Using VASP with PBE, we vary the biaxial strain in the (10-10) plane for Ga2BAs3 (P3m1) until its volume per atom comes to 21.52 Å³, within 0.06 Å³. Runs are possible only at 0, +1.2, +2.4 and +3.6 %, so the answer is limited to these settings.

The search begins at 0 %, which gives 20.41 Å³. The current result is too low, and stretching a crystal usually gives it more volume. The search accordingly continues with +2.4 % and obtains 21.13 Å³.

The straight line through the last two results meets the target at roughly +3.7 %. Running at the nearest setting, +3.6 %, gives 21.51 Å³. This is within the tolerance, so the search stops here.

The runs from this report are summarised below in the order they were made.

```
strain (%)  volume per atom (Å³)
0                          20.41
2.4                        21.13
3.6                        21.51
```